The question here is at which biaxial strain in the (001) plane the mean nearest-neighbour distance of In4SbAs2P (Cm) reaches 2.6457 Å, within 0.0009 Å. I answered it with MACE-MPA-0 calculations in MACE. Only a fixed set of settings could be run, namely -2.25, -1.5, -0.75 and 0 %.

The first run, at 0 %, gave 2.6518 Å. The last result was too high, and because stretching a crystal usually moves its atoms apart, the following run used -0.75 %. It returned 2.6456 Å. I reached the target after two runs: -0.75 % gives 2.6456 Å. An interpolation between the runs places the exact value of 2.6457 Å at about -0.738 %.